The question here is at which share of Zn replaced by Cd the volume per atom of ZnSe (P6_222) reaches 20.72 Å³, within 0.30 Å³. Calculations with r2SCAN in the unnamed code are used to answer it. Calculations are available only at the following settings: 0, 33.3, 66.7, 83.3 and 100 %.

The first run, at 33.3 %, gives 22.18 Å³.

This is too high, and from one run alone we cannot tell which way to go. A second run at 83.3 % gives 24.70 Å³.

The last two runs, joined by a straight line, suggest about 4 %. We therefore try 0 %, the nearest available setting, which gives 20.61 Å³.

This is close enough to 20.72 Å³ to end the search, which took three runs in total.